The aim is to find the pressure at which B6PN5 (R32) has a density of 2.30 g/cm³, within 0.01 g/cm³. Method: rev-vdW-DF2 in Quantum ESPRESSO. The search is limited to 0, 1, 2 and 4 GPa, as runs at other settings are not possible.

The first run, at 0 GPa, gives 2.23 g/cm³. The current value is too low. It is known that pressure raises the density. This points to 2 GPa, and the run there gives 2.35 g/cm³. By a straight line through the last two points, the target lies at about 1.2 GPa. 1 GPa is the nearest setting and gives 2.30 g/cm³. That result is close enough to 2.30 g/cm³. The search stops after three runs.